This entry searches 10 films that contain titanium for a density of states near the Fermi level of 1.1 states/eV per atom, within 0.1 states/eV per atom. Each candidate is calculated in turn with PBEsol in VASP. For each candidate, the mean nearest-neighbour distance is known from earlier calculations. The values follow.

```
candidate      crystal structure                    film  mean nearest-neighbour distance (Å)
Ti4CuAg(110)              P4/mmm                   8.2 Å                                 2.65
Ti3Nb(100)                I4/mmm                   7.8 Å                                 2.68
TiNbC2(10-10)               R-3m                   4.5 Å                                 2.03
TiS(10-10)             NiAs type                   8.3 Å                                 2.38
YTiGe(100)                P4/nmm                  10.0 Å                                 2.75
Ti3In(0001)             P6_3/mmc                   7.1 Å                                 2.85
HfTi6Al(0001)                  –  9 Å, Al at the surface                                 2.74
Ti5NbN6(100)                C2/m                  19.1 Å                                 2.08
ZrTi2N3(110)              I4/mmm                   6.5 Å                                 2.07
TiNb(110)               I4_1/amd                   9.1 Å                                 2.68
```

The choice is guided by earlier results for films that contain titanium. In these, a larger mean nearest-neighbour distance mostly comes with a higher density of states near the Fermi level.

The search starts with Ti5NbN6(100). The result is 0.4 states/eV per atom.

The value falls short. Moving to a larger mean nearest-neighbour distance, the next candidate is TiS(10-10) (2.38 Å). It gives 1.1 states/eV per atom.

The search ends with this crystal, after two runs. Its result is within the tolerance.